### A target formation energy among crystals of four elements

Which of 16 crystals of four elements has a formation energy of −1.6010 eV/atom, within 0.1000 eV/atom? To find out, we run SevenNet-0 calculations in SevenNet, one candidate per run. Each candidate comes with a known mean atomic mass:

| candidate | mean atomic mass (u) |
|---|---|
| Sc2GaInO6 (R32) | 37.04 |
| Cu2AgAuSn2 (I4mm) | 111.56 |
| AlGaAuSb3 (Imm2) | 109.83 |
| Ag2Au2TeSe (Amm2) | 136.04 |
| Al4Ni2RhRu (R-3m) | 53.66 |
| BaCaTi2O6 (Amm2) | 36.91 |
| ZrHf2TiSi4 (Pm) | 76.05 |
| Ni3PtSi2Ge2 (Pm) | 71.57 |
| TaCo3Ru3Mo (P-4m2) | 94.61 |
| Al2Ga3InN6 (Cm) | 38.50 |
| NaPb2IO6 (Fm-3m) | 66.03 |
| Zr2TiGeO8 (I-4) | 35.91 |
| Mg4SiSnO8 (C2/m) | 26.57 |
| ZrRuPb2O6 (I4/m) | 70.27 |
| MgZn3CdO5 (Cm) | 41.28 |
| CaTiBePb2 (P4/nmm) | 102.27 |

Earlier results for crystals of four elements show that those with a higher mean atomic mass mostly have a higher formation energy, so we use that to choose. First up is Zr2TiGeO8, at −2.8820 eV/atom. This undershoots. The search turns to ZrHf2TiSi4, whose mean atomic mass is higher at 76.05 u. The result is −0.8476 eV/atom. Taking a straight line through the last two results, the target lands at a mean atomic mass near 61.18 u, so we try NaPb2IO6, at 66.03 u, and get −0.9614 eV/atom. The value is too high. A crystal with a lower mean atomic mass is taken next, MgZn3CdO5 (41.28 u), and gives −1.6059 eV/atom. That matches −1.6010 eV/atom, so the search ends here after four runs.